We have 8 crystals of space group R-3m. We want one with an effective hole mass of 0.627 mₑ, give or take 0.020 mₑ. Each candidate is calculated separately with TPSS in VASP. The crystal structures were relaxed before these calculations. This was done with another method, r2SCAN.

Before we start, let us look at what is known. Earlier calculations provide the minimum direct gap of each candidate. The table lists them.

```
candidate  minimum direct gap (eV)
HfSnO4                         3.0
HfTiO4                         2.0
TaCuN2                         0.9
CdPbSe2                        0.7
TaAgN2                         1.2
LiTaN2                         1.9
ZrHfO4                         3.8
HfSiO4                         1.8
```

We can use earlier results for crystals of space group R-3m. In these, a larger minimum direct gap usually comes with a larger effective hole mass. So the minimum direct gap helps us choose.

Our first choice is LiTaN2. For it we obtain 0.354 mₑ.

The target is higher than this. We move to a crystal with a larger minimum direct gap. That is HfSnO4, at 3.0 eV. The result is 1.090 mₑ.

By a straight line through the last two points, the target lies near 2.3 eV in minimum direct gap. HfTiO4 (2.0 eV) is nearest and gives 0.639 mₑ.

This is the crystal we were looking for. The search stops here.